Finding the share of N replaced by Se that gives MgSiN2 (Pna2_1) its desired lattice parameter a

The aim here is to find the share of N replaced by Se at which MgSiN2 (Pna2_1) attains a lattice parameter a of 5.335 Å, to within 0.010 Å. The answer comes from calculations with MACE-MPA-0, run in MACE. Within this study, a crystal can be computed at 0, 3.12, 6.25 and 12.5 % only.

Starting at 6.25 % gives a value of 5.462 Å.

Too high, then, though one run cannot tell which way to adjust. A second run at 3.12 % produces 5.399 Å.

Since the value is approaching the target but has not reached it, the following run is at 0 %. It returns 5.335 Å.

With this result inside the tolerance, the search is complete after three runs.